We sought the share of Se replaced by S at which the band gap of TlSe (I4/mcm) reached 0.605 eV to within 0.020 eV, using LAK calculations in VASP. The geometries used here came from an earlier relaxation with r2SCAN. Runs were possible only at 0, 25, 50, 75 and 100 %.

A first run at 100 % gave 1.062 eV.

Because the first run, at an extreme setting, already gave a value that was too high, the search could only move in one direction. 50 % came next and gave 0.829 eV.

From a straight line through the last two points, the target lay at about 2 %. The run at 0 %, the nearest setting, gave 0.613 eV.

It was within the tolerance, so the search stopped there.